### Matching a wanted Young's modulus within a set of crystals that contain zinc

Which of 11 crystals that contain zinc has a Young's modulus of 17.6 GPa, within 4.0 GPa? The Young's modulus is calculated for one candidate at a time with PET-OMat-S in UPET.

For each candidate, the mean nearest-neighbour distance has already been calculated. These values are as follows.

```json
[
  {"candidate": "Li6ZnAg", "structure": "R-3m", "mean nearest-neighbour distance (Å)": 2.77},
  {"candidate": "ZnCdHg3Te4Se", "structure": "Cm", "mean nearest-neighbour distance (Å)": 2.74},
  {"candidate": "Zn2SiSnP4", "structure": "I-4", "mean nearest-neighbour distance (Å)": 2.34},
  {"candidate": "ZnCuS2", "structure": "C2/m", "mean nearest-neighbour distance (Å)": 2.33},
  {"candidate": "VZn2BO6", "structure": "R3", "mean nearest-neighbour distance (Å)": 1.67},
  {"candidate": "Zn2HgTe3", "structure": "Imm2", "mean nearest-neighbour distance (Å)": 2.71},
  {"candidate": "ZnSnTeC", "structure": "I2_12_12_1", "mean nearest-neighbour distance (Å)": 2.31},
  {"candidate": "ZnAlSbS", "structure": "R3m", "mean nearest-neighbour distance (Å)": 2.44},
  {"candidate": "Mg2ZnCdO4", "structure": "P3m1", "mean nearest-neighbour distance (Å)": 2.02},
  {"candidate": "ZnSe", "structure": "rock salt", "mean nearest-neighbour distance (Å)": 2.69},
  {"candidate": "Zr2ZnInNi", "structure": "Cmmm", "mean nearest-neighbour distance (Å)": 2.64}
]
```

Among crystals that contain zinc, a larger mean nearest-neighbour distance has in earlier results mostly gone together with a lower Young's modulus. The search makes use of this tendency.

For the first candidate, ZnSe, the Young's modulus comes out as 86.1 GPa. The result is too high, so a crystal with a larger mean nearest-neighbour distance is taken next: ZnCdHg3Te4Se, with a mean nearest-neighbour distance of 2.74 Å. It gives 39.8 GPa. The value lies above the target. Moving to a larger mean nearest-neighbour distance, the next choice is Li6ZnAg (mean nearest-neighbour distance: 2.77 Å), with the result 19.2 GPa. This crystal therefore meets the requirement, and the search concludes after three runs.